**Locating a wanted shear modulus among crystals that contain selenium**

Among 12 crystals that contain selenium, one with a shear modulus of 24.71 GPa within 1.00 GPa is the goal. We compute the shear modulus candidate by candidate with PBEsol in VASP. For each candidate, earlier calculations already provide the volume per atom. The following table summarises these values.

```
candidate	structure	volume per atom (Å³)
Na2CdSnSe3S	Cm	29.18
MgCd3SeS3	R3m	25.03
Rb4HfSe4	P-43m	36.68
Zn4SeS3	P3m1	20.01
MgHgTeSe	Pmm2	30.61
Zn4TeSe3	P-43m	23.76
Sc2Ag2TeSe3	Fmm2	27.97
Zn4Te3Se	P-43m	26.52
Hg4TeSe3	P-43m	30.38
LaYSe3	P3m1	27.29
SrHfSe3	cubic perovskite	27.24
NbCu3Se4	P-43m	21.88
```

Earlier results for crystals that contain selenium show that those with a larger volume per atom mostly have a lower shear modulus, and this guides the choice of the next candidate. First in line is MgHgTeSe, with a calculated shear modulus of 13.31 GPa. The value lies below the target, and MgCd3SeS3, with a smaller volume per atom of 25.03 Å³, comes next. The calculation yields 16.83 GPa. That is too low, so the next candidate has a smaller volume per atom: NbCu3Se4, at 21.88 Å³. It gives 24.81 GPa. The search therefore ends with this crystal, after three runs.